The aim is the biaxial strain in the (100) plane at which Al2Ga2InSb5 (Imm2) has a density of 4.91 g/cm³ (tolerance 0.01 g/cm³). Runs were done with MACE-MPA-0 in MACE. There are no runs outside -2, -1, 0, +1 and +2 %, so intermediate settings cannot be checked.

A first run at -2 % yields 5.04 g/cm³. The last value is too high, and stretching a crystal usually lowers its density. The next setting is therefore -1 %, with a result of 4.98 g/cm³. The last two runs, joined by a straight line, reach the target at roughly +0.2 %. At 0 %, the nearest possible setting, the result is 4.91 g/cm³. The target was 4.91 g/cm³, and this result is within the tolerance, which ends the search.